Searching among crystals of space group Imma for a given mean nearest-neighbour distance

The search concerns 12 crystals of space group Imma, and the goal is a mean nearest-neighbour distance of 2.197 Å, within 0.030 Å. With MACE-MPA-0 in MACE, the candidates are calculated one at a time.

Already available for all candidates is the mean atomic mass, listed in the following table.

```
candidate  mean atomic mass (u)
TaNbC2                     74.5
MnCoNiS4                   43.0
CrCu2O4                    34.7
TaAl4W                     78.8
GeSn3Se4                   93.1
FePdB2                     46.0
CoNi                       58.8
TiSnSe4                    80.4
TiMoN                      52.6
FeCoB2                     34.1
TiCrAgS4                   48.0
ZrCrAgS4                   54.2
```

Earlier results for crystals of space group Imma show that those with a higher mean atomic mass mostly have a larger mean nearest-neighbour distance. This trend guides the choice of candidates.

The search starts with TaAl4W. Its mean nearest-neighbour distance is 2.684 Å. The result lies above the target. The next candidate therefore has a lower mean atomic mass, namely TiCrAgS4 at 48.0 u, and gives 2.445 Å. Since the value exceeds the target, the search moves to FeCoB2, whose mean atomic mass of 34.1 u is lower. Its result is 1.951 Å. According to a straight line through the two most recent results, the target corresponds to a mean atomic mass of about 41.0 u. Of the crystals not yet calculated, MnCoNiS4, with 43.0 u, lies nearest, and it gives 2.213 Å. That matches the target of 2.197 Å within the tolerance, so this is the crystal that was looked for.